Calculations with PET-OMat-S in UPET 0.3.1 were run to find the strain along [100] under uniaxial stress that brought the volume per atom of MgSiN2 (Pna2_1) to 10.971 Å³ within 0.010 Å³. The available runs covered -2, -1, 0, +1 and +2 %, and nothing in between or beyond.

The search started at 0 %, which gave 10.856 Å³.

Because stretching a crystal usually gives it more volume, and because the value so far was too low, the search continued with +1 %. This run gave 10.910 Å³.

The last two runs, joined by a straight line, indicated about +2.1 %. At +2 %, the closest available, the result was 10.965 Å³.

The search ended at +2 %, where 10.965 Å³ met the target. It required three runs in all.